The task is to find, among 15 crystals that contain calcium, a crystal with a bulk modulus of 60.85 GPa, to within 4.00 GPa. Each candidate is calculated separately with PBEsol in the unnamed code.

Previous calculations provide the mean nearest-neighbour distance of each candidate. The table lists them.

```
candidate	structure	mean nearest-neighbour distance (Å)
CaMg5N4	C2	2.1120
CaBr2	Pnnm	2.8671
CaPd5	P6/mmm	2.7090
CaCuBi	P6_3mc	2.8201
Ca3SiTe	P-6m2	3.0762
Ca6GeSnO2	P4/mmm	2.5541
CaPd	CsCl type	3.0037
Ca3VO4	Pm-3m	2.3140
CaPbH4	Pmn2_1	2.2783
CaMg2As2	P-3m1	2.7197
Ca2PbF6	P-3m1	2.3512
CaCd2	P6_3/mmc	3.0643
CaLiP	P-62m	2.7355
SrCaHf2O6	Fm-3m	2.2143
CaCu2S2	I4/mmm	2.4920
```

Among crystals that contain calcium, a larger mean nearest-neighbour distance has mostly gone with a lower bulk modulus in earlier results. The search uses this to choose candidates.

1. The first candidate is SrCaHf2O6. Its bulk modulus comes out as 172.33 GPa.
2. The result exceeds the target. We pick a crystal with a larger mean nearest-neighbour distance, CaCd2 at 3.0643 Å, and obtain 48.35 GPa.
3. A straight line through the last two results puts the target at a mean nearest-neighbour distance of about 2.9786 Å. Of those left, CaPd comes nearest (3.0037 Å), and it gives 62.91 GPa.

The search ends with this crystal, which meets the target after three runs.